The task is to find the strain along [1-100] under uniaxial stress at which VB2 (P6/mmm) has a density of 5.240 g/cm³, within 0.005 g/cm³. Each trial is a PBEsol calculation in CP2K. It should be borne in mind that the computations are limited to -1.6, -0.8, 0, +0.8 and +1.6 %.

The opening run is made at 0 %, and it returns 5.212 g/cm³. It is known that stretching a crystal usually lowers its density. With the present result too low, that points us towards -1.6 %, and the calculation there gives 5.265 g/cm³.

Drawing a straight line through the two most recent results, we expect the target near -0.85 %. We therefore run at -0.8 %, the closest setting to hand, and obtain 5.238 g/cm³. That result is close enough to the target of 5.240 g/cm³, and the search ends after three runs.